### Searching films with (110) faces that contain sulfur for a wanted minimum direct gap

The goal is a minimum direct gap of 2.002 eV, within 0.060 eV. The candidates are 10 films with (110) faces that contain sulfur. We compute them one by one using PBEsol in GPAW.

First, the known values. Earlier calculations give each candidate's mean nearest-neighbour distance, as listed here.

```
candidate	crystal structure	film	mean nearest-neighbour distance (Å)
GaCuS2(110)	I-42d	11.3 Å	2.255
SnS2(110)	I-42d	7.8 Å	2.341
ZnS(110)	zinc blende	5.7 Å	2.268
GeS2(110)	I-42d	11.8 Å	2.188
TiSnS4(110)	–	8 Å, S at the surface	2.384
CaYAsS(110)	P4/mmm	8.5 Å	2.811
HfSnS4(110)	Imma	10.3 Å	2.447
PbS(110)	rock salt	12.5 Å	2.745
LiGaS2(110)	Pna2_1	10.1 Å	2.266
Cd3SeS2(110)	Cmc2_1	12.6 Å	2.504
```

Among films with (110) faces that contain sulfur, earlier results link the two properties. A larger mean nearest-neighbour distance mostly comes with a smaller minimum direct gap. That guides the next choice. The first candidate is HfSnS4(110). Its minimum direct gap comes out at 1.138 eV. That is too low. So we want a crystal whose mean nearest-neighbour distance is smaller. We take GeS2(110), with a mean nearest-neighbour distance of 2.188 Å. It gives 2.026 eV. This meets 2.002 eV within the tolerance. So the search has found its crystal.